### A target volume per atom among crystals that contain titanium

This search goes through 11 crystals that contain titanium one at a time, calculating the volume per atom with revPBE in the unnamed plane-wave code, until one reaches 16.19 Å³ within 0.20 Å³. Each candidate's mean atomic mass, already known, is given below.

```
candidate           structure  mean atomic mass (u)
Ti3Mo3SiGe2             P-62m                 67.20
TiGaO3       cubic perovskite                 33.12
TiN                 rock salt                 30.94
TiSi2                fluorite                 34.68
Ti3Co3SiGe2             P-62m                 54.86
TiO2                 P4_2/mnm                 26.62
Ti3Ni3SiGe2             P-62m                 54.78
TiW2                     Cmmm                138.52
Ti3W3SiGe2              P-62m                 96.50
LaTiO3       cubic perovskite                 46.95
TiInO3       cubic perovskite                 42.14
```

Among earlier results for crystals that contain titanium, those with a higher mean atomic mass mostly have a larger volume per atom, which guides the choice here. The first candidate is Ti3Co3SiGe2, with a volume per atom of 13.70 Å³. That is too low, so next is a crystal with a higher mean atomic mass: Ti3W3SiGe2, at 96.50 u. It gives 15.84 Å³. Too low. A higher mean atomic mass should help, so TiW2 (138.52 u) comes next, giving 16.29 Å³. So this is the one, and the search is complete after three runs.